**Searching crystals that contain boron for a target formation energy**

Sought: a crystal among 11 crystals that contain boron with a formation energy of 0.211 eV/atom, to within 0.020 eV/atom. Calculations use PBE in VASP, one candidate after another. The following values of volume per atom for the candidates come from earlier calculations.

| candidate | volume per atom (Å³) |
|---|---|
| Ta4Cr2B (Fd-3m) | 14.99 |
| ScB3N4 (P-43m) | 7.90 |
| CoPdB (Fdd2) | 10.81 |
| Y4Mn13B4 (Cmmm) | 15.14 |
| Zn6B2C3O3 (Pmm2) | 11.92 |
| V4Ni2B (Fd-3m) | 11.95 |
| In4BAs4P (I4mm) | 22.47 |
| BaMn4B (Pnma) | 16.43 |
| Sm4Fe3B5 (C2/m) | 16.74 |
| Ni3Mo3B (Fd-3m) | 12.37 |
| Mo3B2 (P4/mbm) | 11.48 |

Within crystals that contain boron, volume per atom and formation energy mostly rise together in earlier results, with a larger volume per atom giving a higher formation energy. This guides which candidate comes next.

Calculated first, Sm4Fe3B5 gives a formation energy of -0.085 eV/atom. That lies below the target. Choosing a larger volume per atom leads to In4BAs4P, at 22.47 Å³, which gives 0.202 eV/atom. This crystal is the one that was looked for, so the search ends here.